Among 8 crystals of space group P-6m2 that contain phosphorus, we calculate the volume per atom of one candidate at a time with PET-OMat-S in UPET, looking for one within 0.800 Å³ of 11.051 Å³. The mean atomic mass of every candidate is already known:

| candidate | mean atomic mass (u) |
|---|---|
| LiCo6P4 | 44.0 |
| Sr3BiP | 100.6 |
| Ba3BiP | 130.4 |
| Zn3TlAs2P | 83.0 |
| Cs2ZrPCl | 84.7 |
| Ca3BiP | 72.0 |
| La2BeP2Te | 79.4 |
| Sc2BeP2Se | 40.0 |

The choice is guided by a pattern seen earlier in crystals of space group P-6m2 that contain phosphorus. Those whose mean atomic mass is higher mostly have a larger volume per atom.

Ba3BiP goes first, and its volume per atom comes out at 50.315 Å³. That is too high, so the next pick has a lower mean atomic mass: LiCo6P4, at 44.0 u. It gives 11.187 Å³. That matches the target of 11.051 Å³, so this crystal is the one the search was after.